Screening crystals of space group P6_3mc by longitudinal speed of sound

The task is to find which of 14 crystals of space group P6_3mc comes to a longitudinal speed of sound of 7.99 km/s, allowing 0.20 km/s. The candidates are calculated with MACE-MPA-0+D3(BJ) in MACE, one at a time. The table below lists the mean nearest-neighbour distance of each candidate, taken from earlier calculations.

| candidate | mean nearest-neighbour distance (Å) |
|---|---|
| NbTlC2 | 2.0918 |
| NaLi2Sb | 2.8061 |
| YGaCO | 2.0545 |
| YInCO | 2.2377 |
| NbAlC2 | 2.0232 |
| In3AsP2 | 2.5743 |
| ZnHgSe2 | 2.5119 |
| TiSiC2 | 1.9144 |
| NbInC2 | 2.0818 |
| ZnHgS2 | 2.3879 |
| Cd4HgSe5 | 2.6606 |
| YAlCO | 1.9978 |
| YScCO | 2.1566 |
| HgZnTe2 | 2.6991 |

Among crystals of space group P6_3mc, the longitudinal speed of sound has mostly been found to decrease as the mean nearest-neighbour distance becomes larger in earlier results, so this helped decide which candidate to try next. The search starts with YGaCO, which gives 6.44 km/s. The value is too low. The next choice is therefore TiSiC2, which has a smaller mean nearest-neighbour distance of 1.9144 Å, and its result is 8.36 km/s. The last two results give a straight line. The target lies at a mean nearest-neighbour distance of about 1.9414 Å. Of the candidates left, YAlCO is closest (1.9978 Å). It gives 7.92 km/s. This is within the tolerance of the target, so this crystal is the one that was looked for.